Using VASP with PBE, the minimum direct gap was computed candidate by candidate to find which of 13 crystals of space group P2_1/c comes to 2.1 eV within 0.1 eV. For reference, the table below lists the mean nearest-neighbour distance of all candidates, taken from earlier calculations.

```
candidate  mean nearest-neighbour distance (Å)
HfSiO4                                    1.84
Y2ZrCdO6                                  2.16
NbInO4                                    2.02
ZrGeO4                                    1.95
ZnP2                                      2.26
HfGeO4                                    1.94
HfS2                                      2.53
Li2ZnO2                                   1.92
Mg3P2O8                                   1.66
HfSnS4                                    2.53
Ba2Bi2O5                                  2.23
HfSnO4                                    2.09
CuP2                                      2.23
```

For crystals of space group P2_1/c, earlier results indicate that the minimum direct gap is mostly smaller where the mean nearest-neighbour distance is larger. This relation was used to choose candidates.

First in line is HfSnS4, yielding 0.3 eV.

Since the value is below the target, the next choice is Y2ZrCdO6, whose mean nearest-neighbour distance is smaller at 2.16 Å. The result is 2.0 eV.

This crystal is therefore the one sought, and the search ends here.